**Search over pressure for a wanted basal-plane Drude plasma energy of In2Ag (I4/mcm)**

Which pressure gives In2Ag (I4/mcm) a basal-plane Drude plasma energy of 8.503 eV within 0.008 eV? Runs with PBEsol in VASP answer this. Calculations can be run at 0, 1, 2 and 4 GPa and at no other settings.

At 0 GPa: 8.336 eV.

The first run used the extreme setting, and its value was too low, so only settings on one side remain. Next is 2 GPa, giving 8.419 eV.

A straight line through the last two runs reaches the target at about 4.0 GPa. The nearest available setting, 4 GPa, gives 8.499 eV.

That matches 8.503 eV within tolerance, and the search stops here, after three runs.